Target: a minimum direct gap of 0.93 eV (within 0.02 eV) for SnO2 (rutile). The biaxial strain in the (100) plane is varied and each setting is calculated with PBEsol in VASP. The answer is limited to the computed settings, which are -0.75, 0, +0.75 and +1.5 %.

The search begins at 0 % with a result of 0.88 eV. Too low so far. A second run at +0.75 % fixes the direction and gives 0.80 eV. A linear estimate through the last two points gives about -0.47 %, so the next run is at -0.75 %. It yields 0.96 eV. The target of 0.93 eV lies between the results for -0.75 % and 0 %, which are neighbouring settings, but neither result is within the tolerance. The closest is -0.75 %, with 0.96 eV. A straight line between the two results reaches the target at about -0.47 %.

The runs described above appear in the following table in order of execution.

```
strain (%),minimum direct gap (eV)
0,0.88
0.75,0.80
-0.75,0.96
```